Tuning the lattice parameter c of InN (wurtzite) by share of In replaced by Al

Goal: the share of In replaced by Al at which the lattice parameter c of InN (wurtzite) reaches 5.11 Å, within 0.04 Å. Calculations use PBEsol in GPAW 26.7.0. Calculations can be done for 0, 25, 50, 75 and 100 % and for no other settings.

The search starts at 0 %, which gives 5.71 Å.

An extreme setting was used for the first run. The value it gave was too high. The search can only move one way from there. 25 % came next. It gave 5.56 Å.

A straight line through the last two runs reaches the target at about 100 %. The nearest available setting is 100 %. It gives 5.00 Å.

The last two points on a straight line give about 85 % for the target. The run goes to 75 %, the nearest option, and gives 5.21 Å.

The target 5.11 Å lies between the results for 75 % and 100 %. These two are neighbours among the available settings. Both results are outside the tolerance. The closest is 75 %, at 5.21 Å. Linear interpolation puts the target at about 87 %.